The aim is to identify, among 8 crystals that contain carbon, a crystal with a minimum direct gap of 1.04 eV within 0.10 eV, calculating the minimum direct gap of one candidate after another with PW91 in VASP. Atomic positions and cells were taken from a prior relaxation with PBEsol. The candidates are listed below together with their known mean atomic mass.

```json
[
  {"candidate": "SiC", "structure": "wurtzite", "mean atomic mass (u)": 20.05},
  {"candidate": "SnCO4", "structure": "C2/m", "mean atomic mass (u)": 32.45},
  {"candidate": "Al4C3", "structure": "R-3m", "mean atomic mass (u)": 20.57},
  {"candidate": "VGaC2", "structure": "P6_3mc", "mean atomic mass (u)": 36.17},
  {"candidate": "Si2CO6", "structure": "C222", "mean atomic mass (u)": 18.24},
  {"candidate": "Al2CS", "structure": "R3m", "mean atomic mass (u)": 24.51},
  {"candidate": "LiC", "structure": "Immm", "mean atomic mass (u)": 9.48},
  {"candidate": "Si3GeC2", "structure": "C222_1", "mean atomic mass (u)": 30.15}
]
```

Among crystals that contain carbon, a higher mean atomic mass has generally gone together with a smaller minimum direct gap in earlier results, which helps to decide which candidate to try.

The first candidate is SiC, with a calculated minimum direct gap of 3.99 eV. Since the result lies above the target, the next candidate should have a higher mean atomic mass. The crystal SnCO4, with 32.45 u, gives 1.46 eV. Following a straight line through the last two results, the target should lie at a mean atomic mass of about 34.51 u. The nearest candidate still available is VGaC2, with 36.17 u, and it gives 1.02 eV. The result lies within the allowed deviation from the target, and this crystal ends the search.